### The mean nearest-neighbour distance of Be2PtRu (P4/mmm) as a function of shear strain between [100] and [001]

At which shear strain between [100] and [001] does the mean nearest-neighbour distance of Be2PtRu (P4/mmm) come to 2.3731 Å, within 0.0010 Å? We answer this with PET-OMAD-S calculations in UPET 0.3.1. Runs are available at 0, +1.2, +2.4 and +3.6 % and at no other setting.

We start at 0 % and obtain 2.4009 Å. With the first run at an end setting already too high, the search continues in the one direction left open. It tries +1.2 % and obtains 2.3917 Å. A straight line through the last two runs reaches the target at about +3.6 %. The nearest available setting, +3.6 %, gives 2.3733 Å. That meets the target of 2.3731 Å within the tolerance, and the search stops after three runs.